The aim was to find which of 12 crystals that contain phosphorus had a band gap of 1.686 eV, within 0.080 eV. The band gap was calculated with GFN1-xTB in tblite for one candidate at a time.

The following table records the volume per atom of the candidates, taken from calculations made earlier.

\begin{tabular}{lrr}
\hline
candidate & structure & volume per atom (Å³) \\
\hline
B7SbP8 & Pmm2 & 16.73 \\
B2PN & P-6m2 & 12.96 \\
B6P5N & Cm & 10.79 \\
B12Bi2SbAs3P6 & Pm & 13.67 \\
B5SbP6 & Cm & 14.10 \\
B6P5N & P-62m & 15.47 \\
B2AsP & R3m & 12.51 \\
B3PN2 & I-4m2 & 7.80 \\
B5P4N & Cm & 10.62 \\
B5As2P3 & Imm2 & 12.39 \\
B5P3N2 & Imm2 & 9.33 \\
InB3P4 & P-4m2 & 15.03 \\
\hline
\end{tabular}

Among crystals that contain phosphorus, a larger volume per atom had been found mostly to go with a smaller band gap in earlier results. The search made use of this trend. The search began with B5SbP6, which gave a band gap of 0.000 eV. The value lay below the target, so the search moved to a smaller volume per atom. For B5P3N2, with 9.33 Å³, the calculation gave 2.124 eV. By a linear estimate from the two latest results, the target corresponds to a volume per atom of about 10.31 Å³. The closest remaining candidate, B5P4N at 10.62 Å³, yielded 1.822 eV. A linear estimate based on the last two results gave a volume per atom of about 11.20 Å³. The candidate B6P5N (Cm), with 10.79 Å³, was closest and resulted in 1.931 eV. For B6P5N (Cm), the result moved in the wrong direction, so the volume per atom alone did not determine the outcome. Being too high, the result led to the choice of B5As2P3, a crystal with a larger volume per atom of 12.39 Å³, which yielded 1.713 eV. This result identified the crystal that had been sought, after five runs.